Which biaxial strain in the (001) plane yields the wanted strain normal to the plane for BaSr2Sn3O9 (P4/mmm)

Runs with PBEsol in VASP search for the biaxial strain in the (001) plane that brings the strain normal to the plane of BaSr2Sn3O9 (P4/mmm) to 0.993 %, within 0.200 %. The available settings are -3, -1.5, +1.5 and +3 %, and nothing in between can be run.

At +3 %, the first result is -1.488 %.
Because a crystal that is stretched in a plane usually gets thinner across it, a value that is too low calls for a move toward +1.5 %. There the result is -0.787 %.
Drawing a straight line through the last two results puts the target at about -2.3 %. The run at -3 %, the nearest setting, gives 1.833 %.
By a linear estimate, the target lies near -1.6 %. The next run uses the nearest setting, -1.5 %, and returns 0.871 %.
This lies within the tolerance. Done in four runs.